We searched for the pressure that brings the lattice parameter a of ZnCd2SeS2 (P3m1) to 3.962 Å within 0.006 Å, using PBEsol in VASP. Runs are available only at 0, 1.5, 3, 4.5 and 6 GPa.

The run at 0 GPa comes first and gives 4.055 Å. The current value is too high. Pressure usually shortens the lattice parameters, so 3 GPa is the next choice, and it gives 3.988 Å. A linear estimate from the last two runs puts the target at about 4.2 GPa, so we run the closest setting, 4.5 GPa, and get 3.958 Å. That matches 3.962 Å within tolerance, so the search stops here, after three runs.